Among 9 films with (10-10) faces, a crystal with an electron affinity of 1.68 eV, to within 0.10 eV, was sought. Candidates were calculated one after another with HSE06@PBE, using GPAW. Structural relaxation had been carried out separately, with PBE, prior to these calculations.

Earlier calculations had already provided the band gap for each candidate, as shown below.

| candidate | crystal structure | film | band gap (eV) |
|---|---|---|---|
| AlAs(10-10) | wurtzite | 7.0 Å | 2.34 |
| InP(10-10) | wurtzite | 10.9 Å | 1.54 |
| BP(10-10) | wurtzite | 8.3 Å | 1.49 |
| SiC(10-10) | wurtzite | 8.0 Å, H-capped | 3.99 |
| MgZn5O6(10-10) | P31m | 9.9 Å | 3.21 |
| AlIn5N6(10-10) | P31m | 10.5 Å | 1.34 |
| Cs2BrCl(10-10) | R-3m | 8.9 Å | 4.31 |
| ZnTe(10-10) | wurtzite | 11.3 Å | 2.40 |
| Zn4SeS3(10-10) | – | 13 Å, Se at the surface | 2.72 |

The choice of candidates was guided by earlier results for films with (10-10) faces, in which the electron affinity was mostly smaller where the band gap was larger. Starting with AlIn5N6(10-10), the calculation gave 4.69 eV. Being too high, the result led to the choice of SiC(10-10), a crystal with a larger band gap of 3.99 eV, which yielded 1.58 eV. This crystal matched the target of 1.68 eV, and the search ended after two runs.